Crystals that contain tantalum: selection of a crystal with a given elastic constant C13

Among 8 crystals that contain tantalum, a crystal with an elastic constant C13 of 150 GPa ± 3 GPa is sought. Candidates are calculated one after another using VASP 6.6.1 at the PBE level. For each candidate, the formation energy has been obtained in earlier calculations. These values are listed here.

```json
[
  {"candidate": "TiTaMo2", "structure": "P4/mmm", "formation energy (eV/atom)": -0.100},
  {"candidate": "NaLiTa2O6", "structure": "P4/mmm", "formation energy (eV/atom)": -2.617},
  {"candidate": "Li2TaNbO6", "structure": "P4mm", "formation energy (eV/atom)": -2.607},
  {"candidate": "TiTaAl5Co", "structure": "P4/mmm", "formation energy (eV/atom)": -0.241},
  {"candidate": "TiTaSi2", "structure": "R-3m", "formation energy (eV/atom)": -0.270},
  {"candidate": "TaNbAsP", "structure": "P3m1", "formation energy (eV/atom)": -0.798},
  {"candidate": "Li2TaNbO6", "structure": "P4/m", "formation energy (eV/atom)": -2.574},
  {"candidate": "Ta2NbC3", "structure": "P-3m1", "formation energy (eV/atom)": -0.640}
]
```

In earlier results for crystals that contain tantalum, the formation energy and the elastic constant C13 mostly rise together: a higher formation energy goes with a higher elastic constant C13. This trend is used in selecting the next candidate.

NaLiTa2O6 was calculated first and yielded 71 GPa.

As the last result is too low, TaNbAsP, with a higher formation energy (−0.798 eV/atom), was calculated next and gave 141 GPa.

A linear estimate from the last two points places the target near a formation energy of −0.564 eV/atom. The closest remaining candidate is Ta2NbC3, at −0.640 eV/atom, which yielded 202 GPa.

After three runs, the search was concluded. According to the guiding rule and the values computed so far, a suitable crystal would be expected to have a formation energy in the range from −0.798 eV/atom to −0.640 eV/atom. None of the remaining candidates lies in this range. Of the crystals examined, TaNbAsP came closest, with 141 GPa.